The target is a lattice parameter a of 5.876 Å for SiSeS (P1), with a tolerance of 0.004 Å. The setting varied is share of Se replaced by P, and each point is calculated with PBEsol in VASP. Calculations are available only at 0, 8.33, 12.5 and 25 %.

We start at 8.33 % and obtain 5.887 Å. The value is above the target. To see the direction of change, the next run is at 25 %, which gives 5.836 Å. A linear estimate from the last two points gives about 11.9 %. The closest setting available, 12.5 %, gives 5.874 Å. The tolerance is met, and the search concludes.